This section asks which of 12 crystals of space group R3m that contain phosphorus reaches a minimum optical phonon frequency of 58 cm⁻¹, to within 2 cm⁻¹. Candidates are calculated one by one with PBEsol in the unnamed plane-wave code. Earlier calculations give the bulk modulus of every candidate. These values are collected in the table below.

```
candidate,bulk modulus (GPa)
Ga5AsP3N,87.94
NbVPC,226.68
InHgPSe,58.74
In7As6P,56.92
Ga2In5P7,70.23
AlIn6Sb4P3,51.71
Al5SbAsP3,74.53
In2SbP,51.50
CdSnAsP,55.72
GaIn6P7,68.32
B7Sb2As2P3,136.88
Al3B2AsP4,97.69
```

The choice of candidates rests on earlier results for crystals of space group R3m that contain phosphorus. In these, the minimum optical phonon frequency is mostly higher where the bulk modulus is higher.

Beginning with GaIn6P7, the calculated minimum optical phonon frequency is 31 cm⁻¹. A result that is too low calls for a higher bulk modulus. The candidate Al3B2AsP4 has 97.69 GPa. It yields 58 cm⁻¹. This crystal is therefore the one that was sought.